Which of 17 crystals that contain sulfur has an effective hole mass of 3.13 mₑ, within 0.05 mₑ? We calculate the effective hole mass one candidate at a time with PBEsol in SIESTA 5.4.2. The following table collects the minimum direct gap of the candidates from earlier calculations.

| candidate | structure | minimum direct gap (eV) |
|---|---|---|
| PbSO3 | P2_1/m | 3.22 |
| Zn3HgSe2S2 | P3m1 | 0.90 |
| HfTiS4 | Pc | 0.62 |
| MgZn2CdS4 | Pm | 2.06 |
| NaScTeS | R3m | 1.15 |
| Sc2ZnS4 | spinel | 0.40 |
| Zn4Hg2Te4SeS | C2 | 0.33 |
| ZnCd3Se2S2 | Cmm2 | 0.95 |
| MgZnCdS3 | P3m1 | 1.79 |
| Zn5Se4S | I-4m2 | 1.59 |
| SrAg2S2 | P-3m1 | 0.88 |
| MgZn4PbS6 | R3m | 1.32 |
| BaNa4S2Cl2 | P4/mmm | 2.44 |
| Pb2SeS | P-3m1 | 1.13 |
| CsKS | P4/nmm | 2.38 |
| Mg3HgTe2S2 | P3m1 | 0.62 |
| Mg6TeSe4S | P3m1 | 1.40 |

Earlier results for crystals that contain sulfur show that those with a larger minimum direct gap mostly have a larger effective hole mass, and this guides the choice.

1. We start with MgZn4PbS6, which gives 1.49 mₑ.
2. The result is too low, so we move to a crystal with a larger minimum direct gap: PbSO3, with 3.22 eV. It gives 3.11 mₑ.

This is the crystal in question, and the search ends after two runs.